The aim of this part was to find the thickness of a film with (110) faces at which the minimum direct gap of Ga2GeTe (I-42d) reached 1.8 eV, within 0.1 eV. To answer this, calculations were run with HSE06 in the unnamed code. Runs were possible only at the settings 4.2, 8.4, 12.6 and 16.8 Å, so the calculations were limited to these values.

The search began at 12.6 Å, with a result of 1.3 eV. The value was below the target. Since one run could not show the direction, a second run was made at 16.8 Å, which gave 1.2 eV. Since the last step went in the wrong direction, the next run was made on the other side, at 8.4 Å, and gave 1.5 eV. Moving in the same direction, the next run was made at 4.2 Å, further on than before. It gave 1.8 eV. This was close enough to 1.8 eV: 4.2 Å gave 1.8 eV, and the search was finished after four runs.